## Tuning the density of NiAs (NiAs type) by biaxial strain in the (10-10) plane

I want to know at what biaxial strain in the (10-10) plane the density of NiAs (NiAs type) comes to 7.953 g/cm³, within 0.009 g/cm³, and I determine this from PBEsol calculations run in Quantum ESPRESSO 7.5. Runs are available only at -1, 0, +1 and +2 %.

At +1 % the result is 7.889 g/cm³. Status: the value is too low. From physics, stretching a crystal usually lowers its density. I therefore ran 0 % next, which returned 7.952 g/cm³. This value is acceptable, and I stopped the search.